The candidates are 8 crystals that contain silver. The goal is a density of states near the Fermi level of 0.275 states/eV per atom, within 0.030 states/eV per atom. We calculate the density of states near the Fermi level of one candidate after another, with LDA in Quantum ESPRESSO 7.5. The structures come from an earlier relaxation with r2SCAN. The candidates and their known mean atomic mass are listed here.

| candidate | structure | mean atomic mass (u) |
|---|---|---|
| Cu3Ag2 | R-3m | 81.28 |
| Cu3Ag3Sn2 | R3m | 93.96 |
| Ag5Sn | R32 | 109.68 |
| In4NiAg | P4/mmm | 104.31 |
| AlCoAg | half-Heusler | 64.59 |
| TiCu2AgMo | I4mm | 75.76 |
| CoAgSn2 | P-3m1 | 101.06 |
| TiTaCu2Ag | I4mm | 92.76 |

Earlier results for crystals that contain silver help here. In these, the density of states near the Fermi level is mostly lower when the mean atomic mass is higher.

1. Start with TiTaCu2Ag. The result is 0.997 states/eV per atom.
2. That is too high. So a crystal with a higher mean atomic mass is next: Ag5Sn, with 109.68 u. It gives 0.276 states/eV per atom.

The result meets 0.275 states/eV per atom. This is the crystal we sought, found after two runs.